Screening of crystals that contain scandium for formation energy

The task is to identify which of 9 crystals that contain scandium has a formation energy of -2.70 eV/atom, within 0.10 eV/atom. The formation energy is calculated for one candidate at a time with PBE in VASP.

The following table summarises the volume per atom of the candidates, taken from earlier calculations.

\begin{tabular}{lr}
\hline
candidate & volume per atom (Å³) \\
\hline
Sc3B5As8 (Pm) & 17.8 \\
Sc5In4Co2 (Pbam) & 20.0 \\
ScAl3O6 (R3) & 9.5 \\
YSc2InN4 (P4mm) & 12.8 \\
Sc3Co2RhSn3 (P-62m) & 18.3 \\
YSc6AlN8 (C2/m) & 11.6 \\
ScTlGe (half-Heusler) & 26.2 \\
Sc2HfPbO6 (P4/mmm) & 12.9 \\
Sc3Mn2Sn7 (Cmmm) & 23.4 \\
\hline
\end{tabular}

The selection relies on a trend seen in earlier results for crystals that contain scandium: those with a larger volume per atom mostly have a higher formation energy.

The initial candidate is ScTlGe, which gives 0.21 eV/atom.

Since the result exceeds the target, the next candidate should have a smaller volume per atom. This is YSc2InN4 (12.8 Å³), which gives -1.26 eV/atom.

With the result too high, a candidate with a smaller volume per atom is selected, namely ScAl3O6 at 9.5 Å³. It yields -3.10 eV/atom.

Drawing a straight line through the two most recent results gives a volume per atom of roughly 10.2 Å³. Among those left, YSc6AlN8 (11.6 Å³) is nearest and yields -1.73 eV/atom.

After four runs, no untried candidate lies within the expected range of volume per atom, which runs from 9.5 Å³ to 11.6 Å³. The nearest value recorded was -3.10 eV/atom, for ScAl3O6. The search therefore ends here without a result.